The question was at which biaxial strain in the (0001) plane the maximum zone-centre phonon frequency without LO shift of Al5GaP6 (P31m) comes to 378 cm⁻¹, within 2 cm⁻¹. I answered it by calculations with GFN1-xTB in tblite. As it stands, we can compute results at -1.6, -0.8, 0, +0.8 and +1.6 % and at no other settings.

The first run, at 0 %, gave 382 cm⁻¹.
This value is too high. As one run does not show which way to go, I tried −0.8 % next, which gave 394 cm⁻¹.
The last step went the wrong way, so the next run was on the other side, at +0.8 %. It gave 370 cm⁻¹.
Neither 0 % nor +0.8 % gives a result within the tolerance, although these two settings are neighbours and their results lie on either side of 378 cm⁻¹. Of the two, 0 % comes closest with 382 cm⁻¹. Interpolating linearly between them would put 378 cm⁻¹ at about +0.27 %.